The lattice parameter c of GaAl3As4 (Amm2) depends on the share of As replaced by Sb. The aim is a value of 11.5891 Å, within 0.0500 Å. The runs use r2SCAN in VASP. Calculations are available only at 0, 25, 50, 75 and 100 %.

The starting point is 75 %. There the value is 12.1043 Å.

This is above the target. A second point is needed to see the trend. At 25 % the value is 11.6107 Å.

This value is close enough to the target. The search is complete.